Selection among crystals that contain oxygen by minimum direct gap

Among 13 crystals that contain oxygen, which one has a minimum direct gap of 0.967 eV, to within 0.200 eV? Candidates are calculated one after the other with HSE06@PBE in GPAW 26.7.0. The geometries were taken from an earlier relaxation carried out with PBEsol.

The mean atomic mass is already known for each candidate and is listed in the following table.

```
candidate   structure  mean atomic mass (u)
MgZnGeO4         Imma                    32
Li8SiGeO8        Amm2                    16
SnO2             Pccn                    50
HfSiO4         P4/nbm                    45
SnSiO4         Pmn2_1                    35
HfSi2SnO8          Pm                    40
KSn2BiO6       P4/mmm                    58
Bi4PClO4         C2/m                    97
Sn2As2O7       P2_1/c                    45
Li7NbO6            R3                    17
LaYSi2O7           C2                    36
NaZnSiHO4  P2_12_12_1                    23
YIn2BiO6        P-3m1                    62
```

Among crystals that contain oxygen, a higher mean atomic mass has mostly been found together with a smaller minimum direct gap in earlier results, and the search is directed accordingly. The first candidate is LaYSi2O7, whose minimum direct gap comes out as 6.754 eV. The target has been exceeded, which calls for a higher mean atomic mass. The next candidate is YIn2BiO6, with 62 u, and the result is 3.696 eV. As the result is too high, a candidate with a higher mean atomic mass is taken next. For Bi4PClO4 (97 u), the calculation gives 0.873 eV. This crystal is therefore the one sought, and the search ends after three runs.